Which of these 11 point defects in crystals that contain lithium has a substitution energy of 0.55 eV, within 0.10 eV? To find out, we calculate the substitution energy candidate by candidate, with PET-OMat-S in UPET. Earlier calculations provide the change in volume per atom of every candidate, which we collect here.

| candidate | crystal structure | defect | change in volume (%) |
|---|---|---|---|
| Li2CdPd | Heusler | Ga-doped, cell of 32 atoms | 1.03 |
| Na2LiGaAs2 | Cmce | Sn-doped, cell of 24 atoms | 2.88 |
| LiPt7 | Fm-3m | Ag-doped, cell of 32 atoms | 0.45 |
| LiFeAs | P4/nmm | In-doped, cell of 24 atoms | 3.23 |
| LiGeB4 | Pmmm | Pb-doped, cell of 24 atoms | 10.48 |
| LiFeP | P4/nmm | Sb-doped, cell of 24 atoms | 3.91 |
| Li2TaNbO6 | R3 | Cd-doped, cell of 40 atoms | 2.73 |
| LiPF6 | R-3 | As-doped, +3% biaxial strain in the (0001) plane, cell of 32 atoms | 1.27 |
| Li3BN2 | P4_2/mnm | Zn-doped, cell of 24 atoms | 6.73 |
| LiSn2SbO6 | R3 | In-doped, cell of 30 atoms | -0.46 |
| LiZn3CdPt3 | P-4m2 | Ag-doped, cell of 32 atoms | 1.23 |

Among point defects in crystals that contain lithium, a larger change in volume per atom has mostly gone together with a higher substitution energy in earlier results. This helps us decide which candidate to try next.

The calculation for Zn-doped Li3BN2 comes first and gives 4.91 eV. This is too high, so we turn to a crystal with a smaller change in volume per atom: In-doped LiSn2SbO6, whose change in volume per atom is -0.46 %. It gives 0.12 eV. The last two results give a linear estimate. The target should lie at a change in volume per atom of about 0.19 %. Among those left, Ag-doped LiPt7 is closest at 0.45 %. It yields 0.41 eV. A linear estimate gives a change in volume per atom of about 0.89 %. Among the remaining candidates, Ga-doped Li2CdPd comes closest at 1.03 %. It gives 0.53 eV. The value for Ga-doped Li2CdPd, 0.53 eV, lies within the tolerance, and we stop after four runs.